For Ga4Se3S (single layer), the biaxial strain in its plane is changed until the electron affinity is 3.610 eV, within 0.010 eV. All runs are done with SCAN in GPAW 26.7.0. Relaxation of the structures was done earlier, with PBEsol. Only the values -1, -0.5, 0, +0.5 and +1 % can be sampled in the calculations.

The starting point is +1 %. It gives 3.768 eV.

Run one used the outermost setting, and the value came out too high. The remaining settings are all on one side. The search moved to 0 %. This run gave 3.614 eV. The value is within the tolerance. No further runs are needed. The search took two runs.